**Control of uniaxial stress in YRu2P2 (I4/mmm) by strain along [001] under uniaxial stress**

For YRu2P2 (I4/mmm), we seek the strain along [001] under uniaxial stress that yields a uniaxial stress of 2.44 GPa to within 0.30 GPa, by means of PBE calculations in the unnamed code. The settings considered here are limited to -2, -1, +1 and +2 %.

The search begins at +1 %, where the value is 1.83 GPa. The present value is too low. Because more stretching needs more tensile stress, the appropriate next setting is +2 %, and this yields 3.41 GPa. No admissible setting is found: +1 % and +2 % are neighbouring settings whose results bracket 2.44 GPa, but neither lies within the tolerance. The nearest result, 1.83 GPa, is obtained with +1 %, and a straight line between the two results reaches the target at about +1.4 %.